We want the shear strain between [0001] and [1-100] at which TiCo4Mo (P-6m2) has a mean nearest-neighbour distance of 2.452 Å, give or take 0.001 Å. The runs below use SevenNet-l3i5 in SevenNet. The choice is limited to 0, +1.2, +2.4 and +3.6 %, so any answer has to be one of those.

The run at 0 % is the starting point, and it yields 2.456 Å. Too high on the first try, and that try was already at one end of the range. So the remaining candidates all lie on one side, and the next run uses +1.2 %, giving 2.452 Å. That is within the tolerance, so the search stops here.